### A search among crystals that contain selenium for a given mean nearest-neighbour distance

Calculations with WC in SIESTA 5.4.2 are made one candidate at a time to find which of 11 crystals that contain selenium has a mean nearest-neighbour distance of 2.1527 Å, within 0.0200 Å.

Known values of mean atomic mass for all candidates are given below.

| candidate | mean atomic mass (u) |
|---|---|
| AlInSe3 (R-3) | 75.74 |
| TaNb3Ge2Se2 (C2) | 95.36 |
| AgBiSe2 (R3m) | 118.70 |
| Pb4TeSe2S (Pmm2) | 143.30 |
| Zn6Te3Se2S (P31m) | 80.42 |
| Zn2TeSe (P4/mmm) | 84.33 |
| GeSe2 (I-42d) | 76.86 |
| InSe (rock salt) | 96.90 |
| Zn5PbTe3Se3 (P3m1) | 96.15 |
| Cd3TeSe2 (Immm) | 103.80 |
| Be3HgSeS3 (P3m1) | 50.35 |

In earlier results for crystals that contain selenium, the mean nearest-neighbour distance is mostly larger when the mean atomic mass is higher. This relation is used to select the next candidate.

1. First, AlInSe3 is calculated. Its mean nearest-neighbour distance is 2.5859 Å.
2. With the result too high, the search turns to a lower mean atomic mass. Be3HgSeS3, with 50.35 u, gives 2.1659 Å.

This crystal therefore meets the criterion, and the search stops after two runs.